Which of these 9 crystals that contain aluminium has an effective electron mass of 0.11 mₑ, within 0.01 mₑ? The effective electron mass is calculated for one candidate at a time with LDA in GPAW 26.7.0. Before the calculations, each structure was relaxed with PBE. Earlier calculations give the band gap for each candidate:

```
candidate,structure,band gap (eV)
AlP,R-3m,0.639
ZnAl2Se4,I-4,1.924
Al4Sb3As,P-4m2,0.783
LiAlO2,P4_12_12,4.507
AlGaO3,R3c,3.566
AlN,wurtzite,4.046
AlInS3,R-3,1.036
Al5GaAs5P,Pm,1.228
YAl2InN4,Pmm2,0.458
```

For crystals that contain aluminium, the band gap and the effective electron mass have mostly risen together in earlier results. So we pick candidates with that in mind.

The search opens with Al4Sb3As, whose effective electron mass is 0.09 mₑ. That is below the target. A crystal with a larger band gap should help, so AlInS3 (1.036 eV) is next, giving 0.11 mₑ. This is the one. No further candidates are needed.